# Memo: biaxial strain in its plane needed to reach a target electron affinity for MoS2 (single layer)

Question: at which biaxial strain in its plane does the electron affinity of MoS2 (single layer) reach 4.24 eV, within 0.01 eV? Calculations with rev-vdW-DF2 in CP2K are used to answer it. Runs are available only at 0, +0.5, +1 and +1.5 %.

At +1.5 %, the starting point, the result is 4.49 eV.

Run one was made at the end of the range and returned too high a value. That leaves settings on one side only. +1 % comes next and gives 4.41 eV.

From the last two points, a linear estimate places the target at about -0.06 %. The run at 0 %, the closest setting, returns 4.24 eV.

This lies within tolerance of the target of 4.24 eV, and the search ends after three runs.